## Steering GaInO3 (R32) towards a target strain normal to the plane through the biaxial strain in the (0001) plane

We set out to find which biaxial strain in the (0001) plane gives GaInO3 (R32) a strain normal to the plane of 1.39 %, within 0.20 %, by calculating with PBEsol in VASP 6.6.1. The choice is limited, as the calculations can be carried out only at -2, -1, +1 and +2 %.

The opening run is made at −1 % and returns 0.96 %.

At this point the value is too low. It is well established that a crystal that is stretched in a plane usually gets thinner across it, so −2 % is the sensible next step. It gives 1.95 %.

Neither −2 % nor −1 % will do, although the target of 1.39 % sits between their results. These are neighbouring settings, so nothing in between is available. The best that can be offered is −1 %, at 0.96 %, while a linear estimate places the ideal setting near −1.4 %.